Finding the share of Ge replaced by Sn at which Ge (diamond) reaches a target density

We want a density of 5.663 g/cm³ for Ge (diamond), within 0.006 g/cm³. The setting to change is the share of Ge replaced by Sn. All runs are PET-OMAD-S calculations in UPET. Only a fixed set of settings can be used. These are 0, 37.5, 50, 87.5 and 100 %.

Our first calculation is at 0 %. It yields 5.289 g/cm³.
The first run used the setting at one end of the range, and its result was too low. Only settings on one side remain. The next run uses 50 % and gives 5.570 g/cm³.
This is closer, but still short of the target. The next run is at 100 %, further on. The result is 5.666 g/cm³.
This is close enough to 5.663 g/cm³. The search ends after three runs.

All runs described above are listed here in order.

```
share replaced (%),density (g/cm³)
0,5.289
50,5.570
100,5.666
```